## Finding the biaxial strain in the (10-10) plane that gives Si5SnC6 (P3m1) a chosen minimum direct gap

What biaxial strain in the (10-10) plane gives Si5SnC6 (P3m1) a minimum direct gap of 2.230 eV, within 0.007 eV? PBEsol calculations in VASP provide the answer. Calculations are available only at -3.6, -2.4, -1.2 and 0 %.

A first run at 0 % yields 2.372 eV. At the first setting, which lies at one end of those available, the value is too high. It follows that the next candidate is -1.2 %. This run gives 2.329 eV. A linear estimate from the last two runs puts the target near -4.0 %. The closest available setting is -3.6 %, which gives 2.233 eV. This meets the target of 2.230 eV within the tolerance after three runs.